We looked for the biaxial strain in the (001) plane that brings the volume per atom of Si3Ge5Sn2 (Imm2) to 24.077 Å³ (tolerance 0.050 Å³), calculating with PET-OMAD-S in UPET. Calculations can only be run at the following settings: -2, -1, 0, +1 and +2 %.

Starting at 0 %, we obtain 23.843 Å³. So far the result is too low, and stretching a crystal usually gives it more volume. That points to +1 %, which gives 24.080 Å³. This is close enough to 24.077 Å³, and the search ends after two runs.